Selecting from crystals that contain zinc by maximum zone-centre phonon frequency without LO shift

Among 11 crystals that contain zinc, we look for one with a maximum zone-centre phonon frequency without LO shift of 571 cm⁻¹ within 20 cm⁻¹. PET-OMAD-S calculations in UPET handle one candidate after the other.

Earlier calculations supply these values of the volume per atom for the candidates:

| candidate | structure | volume per atom (Å³) |
|---|---|---|
| ZnHgO2 | R3m | 14.12 |
| Zn3Pb3Se5S | P3m1 | 27.96 |
| ZnSiO3 | R-3 | 9.01 |
| ZnGeSb2 | I-42d | 28.10 |
| ZnPdPb8 | C222 | 27.63 |
| Zn2Cd2TeS3 | P3m1 | 23.91 |
| MgZn5As4 | P-42m | 20.46 |
| ZnSiN2 | R3m | 10.47 |
| ZnGeN2 | R3m | 11.50 |
| Zn4SnTe4Se | R3m | 24.72 |
| Zn4BeS5 | I-4m2 | 18.15 |

Earlier results for crystals that contain zinc show that those with a larger volume per atom mostly have a lower maximum zone-centre phonon frequency without LO shift. This guides the choice among the candidates. For ZnGeSb2, the first candidate, the calculation yields 221 cm⁻¹. Too low, so we choose Zn4BeS5, whose volume per atom is smaller at 18.15 Å³. Its result is 562 cm⁻¹. That matches the target of 571 cm⁻¹ within the tolerance, and the search ends after two runs.